Finding the strain along [010] under uniaxial stress that gives LiZn2O3 (C2/c) the wanted mean nearest-neighbour distance

Using r2SCAN in the unnamed plane-wave code, we look for the strain along [010] under uniaxial stress at which LiZn2O3 (C2/c) has a mean nearest-neighbour distance of 2.039 Å, give or take 0.002 Å. We can only run the calculation at -2.4, -1.6, -0.8 and 0 %.

The starting point is 0 %, with a result of 2.054 Å. With the value too high at this point, the physics helps: stretching a crystal usually moves its atoms apart. Following that, the next setting is −0.8 %, which gave 2.040 Å. With that, the result is within the tolerance and the search is done.